The goal is an ionisation energy of 5.308 eV, with a tolerance of 0.010 eV, among 8 films that contain phosphorus. We work through them one by one with PBE calculations in VASP. Each candidate's mean nearest-neighbour distance is already known from earlier calculations, and the table shows them.

```
candidate           crystal structure    film  mean nearest-neighbour distance (Å)
Al4GaAs2P3(100)                  Imm2   7.9 Å                                2.373
Ga2In3As4P(11-20)                 R3m   8.4 Å                                2.522
AlInSbP(11-20)                    R3m   8.5 Å                                2.525
GaIn2AsP2(100)                   Imm2   6.2 Å                                2.461
Ga2In3As2P3(100)                 Imm2   6.2 Å                                2.506
Mg2PBr(11-20)                     R3m  12.7 Å                                2.482
Al3GaAs3P(010)                     Cm  10.0 Å                                2.414
Al3In2As3P2(11-20)                R3m   8.2 Å                                2.449
```

The choice is guided by earlier results for films that contain phosphorus, in which a larger mean nearest-neighbour distance mostly came with a lower ionisation energy.

1. The first candidate is AlInSbP(11-20), which gives 4.908 eV.
2. The value is below the target, so we move to Al3GaAs3P(010), with its smaller mean nearest-neighbour distance of 2.414 Å. It gives 5.306 eV.

So this crystal is the match, and the search ends after two runs.